The aim is to find the pressure at which the volume per atom of FeSi (P2_13) reaches 10.345 Å³, within 0.020 Å³. Calculations with MACE-MPA-0 in MACE are used to answer this. At settings other than 0, 2, 4, 6 and 8 GPa, no runs could be done.

The first run, at 0 GPa, gives 10.744 Å³. Up to this point the value was too high. It is known that pressure lowers the volume per atom, so the search moved to 4 GPa and obtained 10.531 Å³. A straight line through the last two runs reaches the target at about 7.5 GPa. The nearest available setting is 8 GPa, which gives 10.345 Å³. This is within the tolerance, so the search ended after three runs.